The share of Cd replaced by Hg is adjusted until the density of CdTe (zinc blende) lies within 0.100 g/cm³ of 6.446 g/cm³. Each run uses PBE as implemented in the unnamed plane-wave code. The calculations are available only at the following settings: 0, 25, 50, 75 and 100 %.

The first run, at 0 %, gives 5.500 g/cm³. The first run was made at an extreme setting. Its result was too low. This left only the settings on one side as candidates. The next choice was 50 %, which gave 6.455 g/cm³. This result lies within the tolerance, so the search ends here. An interpolation between the runs places the exact value of 6.446 g/cm³ at about 49.5 %.